In this example we search 12 crystals of three elements for one with a volume per atom of 23.94 Å³, within 0.60 Å³. Each candidate's volume per atom is calculated in turn with r2SCAN+D4 in VASP 6.6.1.

The following table gives the mean atomic mass of each candidate. These values are already known.

| candidate | structure | mean atomic mass (u) |
|---|---|---|
| Li5BiO | F-43m | 37.1 |
| Al4CO4 | Cmc2_1 | 20.4 |
| TlAuSe2 | I-4m2 | 139.8 |
| SrZnSi | P6_3/mmc | 60.4 |
| AlIn3N4 | P-43m | 53.4 |
| Al2TeSe | P6_3mc | 65.1 |
| Cs3BiBr6 | Fm-3m | 108.7 |
| Mg2SbS2 | P6_3/mmc | 46.9 |
| Ga2AsP | P-4m2 | 61.3 |
| GaIn3Se4 | P3m1 | 91.3 |
| Au2ICl | P4mm | 139.1 |
| InBiSe3 | R3m | 112.1 |

For crystals of three elements, earlier results suggest that the volume per atom is mostly larger where the mean atomic mass is higher. This is our guide in choosing the next candidate.

The search starts with Al2TeSe, for which we obtain 28.29 Å³.

We are above the target, so we go to Mg2SbS2, whose mean atomic mass is lower at 46.9 u. This gives 24.44 Å³.

That falls within the tolerance, so the search among the crystals is complete.